For W3TeSe5 (single layer), the share of Se replaced by S is varied until the lattice parameter a reaches 3.306 Å within 0.007 Å, with each run calculated by MACE-MPA-0 in MACE. The choice is limited to 0, 40, 60, 80 and 100 %, because runs were possible only at these settings.

We start at 0 %, which gives 3.361 Å. With the first run at the limit of the range and its value too high, only the settings on the far side were left to try. 40 % came next and gave 3.303 Å. This meets the target within the tolerance, which ended the search.